**Matching a target transverse speed of sound within a set of crystals that contain aluminium**

We search 13 crystals that contain aluminium for a transverse speed of sound of 2.8 km/s, within 0.1 km/s, and calculate the transverse speed of sound for one candidate at a time with SevenNet-0 in SevenNet.

We already know the mean atomic mass of all candidates, as the following table shows.

```
candidate          mean atomic mass (u)
AlRu2Mo (P4/mmm)                     81
Al2In3As5 (Imm2)                     77
AlGaCu2O4 (Pnnm)                     36
TaAl12 (Im-3)                        39
Ti2AlO5 (Cmcm)                       25
Al3Sb2As (P3m1)                      67
YAl2GaO6 (R3)                        31
AlCu (R-3m)                          45
ZrAlC2 (R-3m)                        36
Al2CuPSe2 (I-4m2)                    51
Al8NiCuIr2 (C222)                    60
La2YAlO6 (C2/m)                      49
LaY5Al2O12 (Cm)                      41
```

To choose the next candidate, I rely on earlier results for crystals that contain aluminium: those with a higher mean atomic mass mostly have a lower transverse speed of sound.

We start with YAl2GaO6, whose transverse speed of sound comes out at 4.0 km/s. With the result above the target, we turn to a higher mean atomic mass. The candidate La2YAlO6 has a mean atomic mass of 49 u and gives 2.8 km/s. The search stops here, after two runs, because this crystal meets the target closely enough.